Which thickness of a film with (11-20) faces gives AlGaAsN (P3m1) a minimum direct gap of 0.391 eV, within 0.040 eV? We answer this with LDA calculations in SIESTA 5.4.2. All structures here are relaxed beforehand with PBEsol. We restrict the search to 5.3, 7, 8.8 and 10.6 Å, since these are the only settings at which a run is possible.

Our first setting is 5.3 Å. It gives 1.161 eV. Our first choice is the setting at one end of the range, and the result is too high. Only one side is left to search. We continue with 7 Å, which gives 0.965 eV.

We are moving toward the target, but too slowly. A run further on, at 8.8 Å, gives 0.496 eV. That brings us closer without reaching the target. We go further, to 10.6 Å, which gives 0.368 eV. The result matches 0.391 eV within the tolerance, which ends the search.

We now collect the runs above in one table, keeping the order in which they ran.

| thickness (Å) | minimum direct gap (eV) |
|---|---|
| 5.3 | 1.161 |
| 7 | 0.965 |
| 8.8 | 0.496 |
| 10.6 | 0.368 |